## Determination of the thickness of a film with (110) faces at which GaAlN2 (P4/mmm) attains a prescribed band gap

The question addressed here is which thickness of a film with (110) faces yields a band gap of 0.97 eV for GaAlN2 (P4/mmm), within 0.02 eV. It is answered by PBEsol calculations in Quantum ESPRESSO. Runs can be carried out at 4.1, 8.3, 12.4 and 16.6 Å and at no other settings.

The initial run is performed at 12.4 Å and gives 0.88 eV.

A second run is required because the first value lies below the target and a single point does not indicate the direction. At 16.6 Å, 0.82 eV is obtained.

Since the previous step was in the wrong direction, a run on the other side is made at 8.3 Å, yielding 0.98 eV.

The result therefore agrees with the target of 0.97 eV within the tolerance, so no further runs were made. In total, three runs were required.